### Setting the mean nearest-neighbour distance of Sr2HfPbO6 (Fm-3m) through the pressure

For Sr2HfPbO6 (Fm-3m), the pressure is sought at which the mean nearest-neighbour distance comes to 2.2397 Å within 0.0010 Å. The runs use MACE-MPA-0 in MACE 0.3.16. Calculations are available only at the following settings: 0, 1.5, 3 and 4.5 GPa.

A first run is made at 0 GPa. It gives 2.2476 Å.
The value so far is too high. Since pressure usually brings the atoms closer together, the next run uses 1.5 GPa, which gives 2.2404 Å.
The result meets the target of 2.2397 Å within the tolerance, so no further run is needed. The search took two runs.